The question is which of 11 crystals that contain hafnium has a band gap within 0.200 eV of 1.945 eV. Calculations with PBEsol in ABINIT are made for one candidate after another.

Earlier calculations provide the mean nearest-neighbour distance of the candidates. The following table summarises them.

| candidate | mean nearest-neighbour distance (Å) |
|---|---|
| ZrHf2TiS8 (P-42m) | 2.4458 |
| SrMgHfTiO6 (F-43m) | 2.1100 |
| ZrHfAl4 (F-43m) | 2.7794 |
| HfTaN2 (P-6m2) | 2.2055 |
| ZrHfO4 (P-4m2) | 2.0671 |
| HfWSi (Pnma) | 2.5703 |
| HfTiPb2O6 (P4mm) | 2.0415 |
| ZrHfGe2O8 (I-4) | 1.8365 |
| HfTi3O8 (Immm) | 1.9541 |
| Hf2TiSiO8 (I-4m2) | 1.7761 |
| HfSnO4 (P-4m2) | 2.0356 |

For crystals that contain hafnium, earlier results link mean nearest-neighbour distance and band gap. Those with a larger mean nearest-neighbour distance mostly have a smaller band gap. This relation guides the choice.

1. Beginning with ZrHfAl4, the calculated band gap is 0.000 eV.
2. Since the result is too low, ZrHf2TiS8 is chosen next for its smaller mean nearest-neighbour distance of 2.4458 Å. It yields 0.608 eV.
3. Being below the target, this calls for a candidate with a smaller mean nearest-neighbour distance. HfTaN2, at 2.2055 Å, gives 0.000 eV.
4. With HfTaN2, the search moved away from the target despite the rule of thumb. The mean nearest-neighbour distance is only part of the picture. A result that is too low calls for a smaller mean nearest-neighbour distance. The candidate ZrHfGe2O8 has 1.8365 Å. It yields 4.062 eV.
5. Line through the last two results: mean nearest-neighbour distance ≈ 2.0288 Å. Nearest candidate left is HfSnO4 at 2.0356 Å. It gives 1.885 eV.

The target was 1.945 eV, and this result lies within the tolerance. This crystal is therefore the one that was sought.